Finding a crystal with a given effective electron mass among crystals of space group Cm

Let us find, among 13 crystals of space group Cm, one whose effective electron mass is 0.043 mₑ within 0.010 mₑ. We calculate the candidates one by one with mBJ in VASP. The structures used here were relaxed beforehand with PBE. The table below lists the band gap of each candidate, known from earlier calculations.

```
candidate      band gap (eV)
In2SiGeO7                4.4
Al3InSb2P2               1.4
LuGa3O6                  4.5
ScAlGa6In4N12            1.6
ZrSnPb2O6                3.2
Al4GaIn3As2P6            1.8
In2SbP                   0.3
ScInO3                   4.0
Al5Sb2As2P               1.5
Cd3TeSeS                 1.2
TiSiN2O                  3.0
AlGaIn6N8                1.2
ZnCd2Te3                 1.7
```

This trend holds for crystals of space group Cm in earlier results: a larger band gap mostly comes with a larger effective electron mass. It helps us decide which candidate to try.

Our first calculation is for LuGa3O6, and it gives an effective electron mass of 0.417 mₑ.

Too high a result points to a smaller band gap, and ScInO3, at 4.0 eV, is calculated next, yielding 0.438 mₑ.

The value for ScInO3 went the wrong way. This shows that the band gap is only a rough guide. Since the result exceeds the target, the next candidate has a smaller band gap. This is TiSiN2O (3.0 eV), which gives 2.348 mₑ.

This time the rule of thumb failed: TiSiN2O took us further from the target. The band gap alone does not decide the outcome. Since the result exceeds the target, the next candidate has a smaller band gap. This is In2SbP (0.3 eV), which gives 0.043 mₑ.

This crystal meets the target, and we have found it after four runs.